# Finding the biaxial strain in the (0001) plane that gives HfSiC2 (P6_3mc) a chosen band gap

This section determines the biaxial strain in the (0001) plane that brings the band gap of HfSiC2 (P6_3mc) to 0.892 eV within 0.020 eV. The calculations use PBEsol in Quantum ESPRESSO. Our calculations admit no settings other than -2.25, -1.5, -0.75 and 0 %.

The search opens with a run at −1.5 %. It yields 0.762 eV. Too low a value and only one run leave the direction open. A second calculation at −2.25 % returns 0.644 eV.

From a linear estimate through the last two points, the target lies at about −0.67 %. At −0.75 %, the closest available setting, the calculation gives 0.885 eV. This meets the target 0.892 eV within the tolerance and ends the search after three runs.

The following table lists every run described above, in the order in which it was made.

| strain (%) | band gap (eV) |
|---|---|
| −1.5 | 0.762 |
| −2.25 | 0.644 |
| −0.75 | 0.885 |